Calculations with PBE+D3(BJ) in GPAW are used to find a suitable biaxial strain in the (0001) plane for GaSe (P-6m2). The target is a mean nearest-neighbour distance of 2.4793 Å. The tolerance is 0.0009 Å. Runs are possible only at the following settings: 0, +1, +2 and +3 %.

The search starts at +3 %. The result is 2.4850 Å. The current value is too high. It is known that stretching a crystal usually moves its atoms apart. The search therefore moves to +2 %, which gives 2.4787 Å. The result is close enough to the target. The search finishes after two runs. The exact target of 2.4793 Å corresponds to about +2.10 %, interpolated from the runs.